To find the biaxial strain in the (001) plane at which Si5GeN8 (I-4) has a density of 3.93 g/cm³ (within 0.01 g/cm³), calculations were run with PET-OMat-S+D3(BJ) using UPET. Calculations exist at -0.8, 0, +0.8 and +1.6 %. Settings in between were not run.

At 0 %, the first calculation gives 3.90 g/cm³.

At this point the value is too low. The search continues on the side given by the fact that stretching a crystal usually lowers its density, which leads to −0.8 % and a result of 3.94 g/cm³.

The result is within the tolerance, so the search stops here.